### Looking through crystals that contain cadmium for the right band gap

This search goes through 12 crystals that contain cadmium looking for a band gap of 1.2 eV, within 0.1 eV. We run r2SCAN+D3(BJ) in the unnamed code on one candidate at a time. For the geometry, we relied on structures relaxed earlier with r2SCAN. The mean atomic mass is already known for every candidate and is listed below.

```
candidate    structure  mean atomic mass (u)
Mg2Cd2TeS3          Cm                  62.2
MgCdTe2             Cm                  98.0
MgCdTeS             Cm                  74.1
CdHg4Te4Se        R-3m                 150.4
CdSnO3             R-3                  55.8
Mg2Zn3CdO6          Cm                  37.8
Zn2CdSe2S         P3m1                  72.2
MgCdS2              Cm                  50.2
Cd2Hg2Te3Se        R3m                 136.0
Cd2Sn2AsP3          Cm                  78.8
ZnCdTe2           P3m1                 108.2
Zn4CdTe4Se        R-3m                  96.3
```

For crystals that contain cadmium, past results suggest that a smaller band gap usually comes with a higher mean atomic mass. We pick candidates with that in mind.

1. We began with MgCdTe2, whose band gap comes out at 2.0 eV.
2. That is too high, so we moved to a crystal with a higher mean atomic mass: Cd2Hg2Te3Se, at 136.0 u. It gives 0.0 eV.
3. Drawing a straight line through the two latest results, the target should sit at a mean atomic mass of roughly 113.2 u. Among those left, ZnCdTe2 is nearest at 108.2 u. Its result is 1.2 eV.

This crystal meets the target of 1.2 eV, which completes the search.